Mean nearest-neighbour distance of CuAuPd2Sn2 (P-3m1) as a function of pressure

At which pressure does CuAuPd2Sn2 (P-3m1) have a mean nearest-neighbour distance of 2.655 Å, within 0.003 Å? To be answered by r2SCAN calculations in the unnamed plane-wave code. Runs are available only at 0, 2.5, 5, 7.5 and 10 GPa.

At 7.5 GPa: 2.667 Å. 10 GPa was chosen next because pressure usually brings the atoms closer together and the value so far is too high. It gives 2.655 Å. This is within the tolerance around the target of 2.655 Å, so the search ends here after two runs.